The search covers 9 crystals of space group Cm, looking for a band gap of 0.734 eV with a tolerance of 0.100 eV. Each candidate is calculated separately with LDA in CP2K. The calculations rest on structures relaxed earlier with PBE.

Each candidate comes with a known mean atomic mass, listed here.

| candidate | mean atomic mass (u) |
|---|---|
| Sc2AlGaIn2N6 | 41.69 |
| ZnNiSeS | 58.78 |
| Al5GaN6 | 24.06 |
| Al2GaN3 | 27.62 |
| MgZn2O3 | 33.84 |
| Cd3TeSeS | 95.98 |
| Cs4Sb3AsP2 | 103.38 |
| AlGaO3 | 28.94 |
| Cs2Rb2Se3S3 | 76.98 |

The choice is guided by earlier results for crystals of space group Cm: in these, a higher mean atomic mass mostly comes with a smaller band gap.

The first candidate is Cs4Sb3AsP2, with a band gap of 0.320 eV.

The value is too low, which points to a lower mean atomic mass. The next candidate, Cd3TeSeS at 95.98 u, gives 0.174 eV.

Cd3TeSeS does not follow the rule of thumb, since its result lies further from the target. Factors besides the mean atomic mass play a part, and the search continues. A value that is too low calls for a lower mean atomic mass, so Cs2Rb2Se3S3, whose mean atomic mass is 76.98 u, is calculated next, giving 0.781 eV.

The target of 0.734 eV is met by Cs2Rb2Se3S3, at 0.781 eV, after three runs.